We want to find the biaxial strain in the (11-20) plane at which Al2AsP (P3m1) has a volume per atom of 23.02 Å³, to within 0.07 Å³. The calculations use PBE in GPAW. Keep in mind that the runs are limited to -2.4, -1.2, 0, +1.2 and +2.4 %.

The first run, at 0 %, gives 22.21 Å³. So far the result is too low. We know that stretching a crystal usually gives it more volume. That points us to +1.2 %, and this run gives 22.58 Å³. A straight line through the last two runs reaches the target at about +2.6 %. The nearest available setting is +2.4 %, and it gives 22.98 Å³. That meets the target, so we stop after three runs.